We search 9 crystals that contain lithium for one with an effective hole mass of 0.24 mₑ. A deviation of up to 0.05 mₑ is accepted. Each candidate is calculated in turn with PBEsol+D3(BJ) in GPAW 26.7.0. For each candidate, earlier calculations provide the minimum direct gap. The table collects these values.

<table>
<tr><th>candidate</th><th>structure</th><th>minimum direct gap (eV)</th></tr>
<tr><td>LiAlC</td><td>half-Heusler</td><td>3.39</td></tr>
<tr><td>LiGaC</td><td>half-Heusler</td><td>1.94</td></tr>
<tr><td>LiICl2</td><td>R-3m</td><td>1.88</td></tr>
<tr><td>Li2Ga2TeS3</td><td>C2</td><td>2.53</td></tr>
<tr><td>LiAlO2</td><td>R-3m</td><td>6.60</td></tr>
<tr><td>LiGaO2</td><td>R-3m</td><td>4.09</td></tr>
<tr><td>LiZnP</td><td>half-Heusler</td><td>1.84</td></tr>
<tr><td>Li2CdGeO4</td><td>C2/m</td><td>2.22</td></tr>
<tr><td>Li2Ga2TeSe3</td><td>C2</td><td>2.06</td></tr>
</table>

We use a rule from earlier results for crystals that contain lithium. In these crystals, the effective hole mass mostly rises with the minimum direct gap. So a larger minimum direct gap points to a larger effective hole mass.

1. The first candidate is Li2Ga2TeS3. Its effective hole mass comes out at 0.53 mₑ.
2. The value lies above the target. So the next candidate should have a smaller minimum direct gap. We take LiZnP, whose minimum direct gap is 1.84 eV. The result is 0.22 mₑ.

The value meets the target of 0.24 mₑ. The search ends with this crystal.